We wanted to find the biaxial strain in the (0001) plane at which the volume per atom of TiNb3N4 (P-6m2) came to 10.25 Å³, within 0.03 Å³, and answered this with PBE calculations in VASP 6.6.1. Runs could be carried out only at -3, -2, -1 and 0 %, so the search was restricted to these settings.

At 0 %, the first calculation gave 10.66 Å³.

At this stage the value was too high. It is known that stretching a crystal usually gives it more volume. The search therefore continued with −1 %, and the result was 10.48 Å³.

Treating the last two results as lying on a straight line gave an estimate of about −2.3 %, so the next run was made at −2 %, yielding 10.31 Å³.

The direction was right, though the step was too small. A run at −3 %, further along, gave 10.14 Å³.

The search stopped at the neighbouring settings −3 % and −2 %. Their results enclosed the target of 10.25 Å³, yet neither came within the tolerance. Of the two, −2 % came closer, giving 10.31 Å³. Interpolating in a straight line gave an estimate of about −2.4 %.

The following table summarises the runs in the order in which they were done.

| strain (%) | volume per atom (Å³) |
|---|---|
| 0 | 10.66 |
| −1 | 10.48 |
| −2 | 10.31 |
| −3 | 10.14 |